The search covers 16 sheets that contain platinum, looking for an energy above the bulk of 0.911 J/m² within 0.020 J/m². I calculated the energy above the bulk for one candidate at a time, with PBE+D3(BJ) in the unnamed code. Earlier calculations give the mean nearest-neighbour distance for every candidate, listed here:

| candidate | form | mean nearest-neighbour distance (Å) |
|---|---|---|
| HfPtTe2Se2 | single layer | 2.62 |
| Hf4PtSe2S8 | 2 layers | 2.51 |
| PtTeSe | single layer | 2.60 |
| PtSe2 | 4 layers | 2.52 |
| Pt2TeSe3 | 3 layers | 2.57 |
| CdPtSb3 | 2 layers | 2.82 |
| HfPt2S6 | 2 layers | 2.41 |
| Pt3Se4S2 | 2 layers | 2.45 |
| HfPt2Se6 | single layer | 2.54 |
| TiPtTe2Se2 | single layer | 2.61 |
| PtSeS | 4 layers | 2.45 |
| PtS2 | single layer | 2.39 |
| PtSnS4 | single layer | 2.43 |
| PdPtCl4 | single layer | 2.31 |
| PtSn2Se2S4 | 2 layers | 2.49 |
| Pt4Se7S | 2 layers | 2.48 |

The choice is guided by earlier results for sheets that contain platinum: in those, a larger mean nearest-neighbour distance mostly came with a higher energy above the bulk.

I started with PtS2, which gives 0.577 J/m².

The result is below the target. I therefore moved to a crystal with a larger mean nearest-neighbour distance, namely HfPtTe2Se2 (2.62 Å), which gives 0.532 J/m².

The result for HfPtTe2Se2 moved away from the target, against the rule of thumb, so the mean nearest-neighbour distance is not all that counts. The search goes on. Since the value falls short, the next candidate is CdPtSb3, whose mean nearest-neighbour distance of 2.82 Å is larger. The result is 0.901 J/m².

This is close enough to the target of 0.911 J/m², so the search ends here, after three runs.